Out of 8 crystals of space group P3_121, I wanted one whose band gap came to 7.468 eV within 0.090 eV. I ran HSEsol calculations in VASP 6.6.1, one candidate after another. Before these runs, the structures had already been relaxed with PBEsol.

For every candidate the mean atomic mass was already available, as listed below.

| candidate | mean atomic mass (u) |
|---|---|
| AlPO4 | 20 |
| GeO2 | 35 |
| ZrO2 | 41 |
| HfO2 | 70 |
| AlAsO4 | 28 |
| SiO2 | 20 |
| CO2 | 15 |
| SnO2 | 50 |

Earlier results for crystals of space group P3_121 showed that those with a higher mean atomic mass mostly had a smaller band gap, so I used that to guide the choice.

I started with GeO2, which gave 5.263 eV. Too low, so I moved to a lower mean atomic mass and tried CO2, whose mean atomic mass is 15 u. The result was 8.325 eV. That was too high, so I took a crystal with a higher mean atomic mass next: AlPO4, with a mean atomic mass of 20 u. It gave 7.510 eV. With this crystal inside the tolerance, the search was complete after three runs.